For GaN (zinc blende), the aim is to locate the share of Ga replaced by Al at which the mean nearest-neighbour distance equals 1.896 Å within 0.002 Å. The runs below were done with PBEsol in VASP. Calculations for this entry are available only at 0, 25, 50, 75 and 100 %.

At 0 %, the starting point, the calculation yields 1.947 Å. Too high at the extreme setting, so the next run moves inward. At 50 % the result is 1.908 Å. By a linear estimate from the last two runs, the target should lie near 65 %. Using the closest available setting, 75 %, gives 1.902 Å. A linear estimate from the last two results puts the target near 100 %, so the next run is at 100 %, the closest setting available, and gives 1.896 Å. The result lies within the allowed deviation from the target, so the search ends after four runs.